Using PBEsol in VASP, I searched for the shear strain between [0001] and [11-20] at which Hf (hcp) has a mean nearest-neighbour distance of 3.053 Å, within 0.003 Å. The available runs are at 0, +1.5, +3 and +4.5 %, and computing at any other setting was not possible.

The first run, at 0 %, gives 3.091 Å.
With the first run at the end of the range already too high, the search could only move one way. Running +1.5 % gave 3.072 Å.
Based on a straight line through the previous two runs, about +3.0 % should do it. Running at +3 %, the nearest option, gives 3.053 Å.
That matches 3.053 Å within tolerance, so the search is done.